# Screening crystals of three elements by formation energy

This entry searches 12 crystals of three elements for one whose formation energy is -0.2260 eV/atom to within 0.0500 eV/atom. Candidates are calculated one after another with PBE+D3(BJ), using CP2K.

The candidates are listed below together with their known mean atomic mass.

```
candidate	mean atomic mass (u)
GeSnAs2 (P3m1)	85.3
LaAlSe3 (I-4m2)	80.6
CsBiO2 (R-3m)	93.5
Hg2TeSe (Pmc2_1)	151.9
Ga2AsN (R3m)	57.1
In4Bi3Sb (Pmma)	151.0
SnSiO4 (C222_1)	35.1
In4Sb3As (P3m1)	112.4
Zn3Cd2O5 (Cm)	50.1
Hg3SeS2 (I-4m2)	124.1
AlInS3 (P6_3/mmc)	47.6
Sb2Te2S (R3m)	106.2
```

For crystals of three elements, earlier calculations indicate that where the mean atomic mass is higher, the formation energy is mostly higher as well. This trend steers the search. First to be calculated is CsBiO2, which comes out at -1.2583 eV/atom. Since the result lies below the target, the next candidate should have a higher mean atomic mass. The crystal Hg2TeSe, with 151.9 u, gives -0.1137 eV/atom. A straight line through the last two results puts the target at a mean atomic mass of about 146.2 u. Of the candidates left, In4Bi3Sb comes nearest, at 151.0 u, and gives 0.0001 eV/atom. The result for In4Bi3Sb moved away from the target, against the rule of thumb, so the mean atomic mass is clearly not all that counts. The search continues nonetheless. To bring the result down, a crystal with a lower mean atomic mass is needed, and Hg3SeS2, with a mean atomic mass of 124.1 u, gives -0.2097 eV/atom. The value is close enough to the target of -0.2260 eV/atom, so the search ends with this crystal.